**Screening of crystals that contain tellurium by band gap**

This search looked among 11 crystals that contain tellurium for one with a band gap of 0.74 eV, within 0.06 eV, calculating one candidate after another with rSCAN in GPAW. These calculations used structures relaxed previously with PBEsol.

The table below lists the known mean atomic mass of each candidate.

```
candidate,structure,mean atomic mass (u)
In4TeSeS2,Pm,91.25
Zn3CdTe4,Pm,102.37
Ga4TeSeS2,Pm,68.70
InCuTe2,R-3m,108.39
AlGaCu2Te4,I-4,91.77
Al4TeSeS2,Pm,47.33
CoTe,NiAs type,93.27
ZnSnTe2,R-3m,109.82
GaInTe2,Pmn2_1,109.94
MnZnCd2Te4,Cm,106.94
Zr6TiTe2,P-62m,94.49
```

Previous results for crystals that contain tellurium indicated that the band gap mostly fell as the mean atomic mass rose, those with a higher mean atomic mass having a smaller band gap. The search followed this.

The search began with Ga4TeSeS2, which gave 1.57 eV.

Too high, so the search moved to a higher mean atomic mass, choosing In4TeSeS2 at 91.25 u. It gave 0.72 eV.

The crystal sought had been found, after two runs.